This section traces a search for the pressure at which the density of BaO (NiAs type) equals 6.84 g/cm³, within 0.05 g/cm³, based on PBEsol calculations performed in GPAW 26.7.0. It should be kept in mind that the calculations were restricted to 0, 4, 8, 12 and 16 GPa.

Starting at 12 GPa, the result is 7.11 g/cm³.

The current value is too high, and the physics offers a clear guide here: pressure raises the density. Following this, the search turns to 8 GPa, where the value is 6.87 g/cm³.

With the result now inside the tolerance, the search ends. It required two runs in all.